## Which pressure gives Li2AgSn (F-43m) the wanted product of resistivity and mean free path

The goal is the pressure that brings the product of resistivity and mean free path of Li2AgSn (F-43m) to 10.6 ×10⁻¹⁶ Ω m², with a tolerance of 0.1 ×10⁻¹⁶ Ω m². The runs use PBEsol in GPAW. For this question, the workflow performs runs at 0, 5, 10 and 20 GPa and at no intermediate setting.

A first run at 0 GPa returns 12.0 ×10⁻¹⁶ Ω m².

An extreme setting gives the first value, and that value is too high. The search therefore continues on the one remaining side with 10 GPa, which returns 11.1 ×10⁻¹⁶ Ω m².

A linear estimate from the last two runs puts the target near 15.6 GPa. We run at 20 GPa, the closest available setting, and obtain 10.6 ×10⁻¹⁶ Ω m².

With the result inside the tolerance around the target of 10.6 ×10⁻¹⁶ Ω m², the search finishes after three runs.